# ZnS (wurtzite): tuning the lattice parameter c through the share of Zn replaced by Cr

The question is this. At which share of Zn replaced by Cr does the lattice parameter c of ZnS (wurtzite) reach 6.275 Å, within 0.007 Å? Calculations with r2SCAN in the unnamed code will answer it. Calculations are available only at the following settings: 0, 5.56, 12.5 and 25 %.

The first run, at 0 %, gives 6.245 Å. The value from the first run is too low. That run used the outermost setting, so nothing lies further in that direction. We therefore turn to 5.56 %, and obtain 6.275 Å. That value falls within the tolerance, and the search stops here.